### Finding the biaxial strain in its plane at which GeSnSe4 (single layer) reaches a target band gap

The task is to tune the biaxial strain in its plane for GeSnSe4 (single layer) until its band gap is 0.497 eV, give or take 0.010 eV. Each run is an SCAN calculation in GPAW 26.7.0. These calculations start from structures relaxed with PBEsol. Only -2.4, -1.2, 0, +1.2 and +2.4 % can be used as settings.

First run: 0 %. Result: 0.442 eV.

The result lies below the target. To see which way to move, we run at -1.2 %. The value there is 0.374 eV.

A straight line through the last two runs reaches the target at about +1.0 %. The nearest available setting is +1.2 %. It gives 0.502 eV.

The tolerance is met, and no further run is needed.